# Selection among crystals of space group P4/mmm that contain tin by mean nearest-neighbour distance

Among 11 crystals of space group P4/mmm that contain tin, we seek one with a mean nearest-neighbour distance of 3.247 Å within 0.050 Å. The mean nearest-neighbour distance is calculated for one candidate at a time with PBEsol in VASP. The mean atomic mass of each candidate, already known, is listed below.

| candidate | mean atomic mass (u) |
|---|---|
| Ba2Ti3SnO9 | 45.40 |
| Ba2TiSnSe6 | 91.51 |
| Mn6AlSnC2 | 49.93 |
| Mn6InSnC2 | 58.72 |
| MgSnO2 | 43.75 |
| Mg2CdSnO4 | 42.97 |
| BaFeSn2O6 | 52.66 |
| SrHf2SnO6 | 65.93 |
| CsSnBrCl2 | 80.48 |
| Mn6GaSnC2 | 54.21 |
| CsRbSn2I6 | 121.72 |

As earlier results for crystals of space group P4/mmm that contain tin show, candidates whose mean atomic mass is higher usually have a mean nearest-neighbour distance that is larger as well. The search is steered by this trend. We begin with Mg2CdSnO4, for which the mean nearest-neighbour distance comes out as 2.242 Å. This result is too low, so a crystal with a higher mean atomic mass is chosen next: Ba2TiSnSe6, with a mean atomic mass of 91.51 u. It gives 2.747 Å. With the result too low, CsRbSn2I6 is selected for its higher mean atomic mass (121.72 u). Its calculated value is 3.328 Å. Based on the results obtained so far and the rule guiding the search, the desired crystal would be expected to have a mean atomic mass between 91.51 u and 121.72 u. None of the remaining candidates falls within this interval, so the search concludes without a match after three runs. The closest result was that of CsRbSn2I6, at 3.328 Å.